Ge (P6_3/mmc): which share of Ge replaced by Li gives a lattice parameter c of 13.3102 Å, to within 0.0030 Å? Calculations with MACE-MPA-0 in MACE should answer this. Calculations are limited to the settings 0, 1.39, 3.12 and 12.5 %.

The first calculation, at 3.12 %, comes out at 13.3292 Å. Result above target, direction not yet known. A further run at 12.5 % gives 14.4629 Å. Reversed direction after a step the wrong way. The run at 1.39 % gives 13.3105 Å. Inside the tolerance, so search finished. Total: three runs.